The Young's modulus of AlH3 (R-3c) as a function of biaxial strain in the (0001) plane, with a search for a target value

The question is which biaxial strain in the (0001) plane brings the Young's modulus of AlH3 (R-3c) to 92 GPa within 1 GPa. I calculate this with PBEsol in Quantum ESPRESSO. I could only run the calculations at -0.75, 0, +0.75 and +1.5 %.

I start at 0 %, which gives 100 GPa. The value is too high. With only one run the direction is unknown, so I try −0.75 % next, which gives 104 GPa. Drawing a straight line through the last two results, I expect the target at about +1.50 %. At +1.5 %, the nearest setting, I get 92 GPa. This falls within the tolerance, so I ended the search.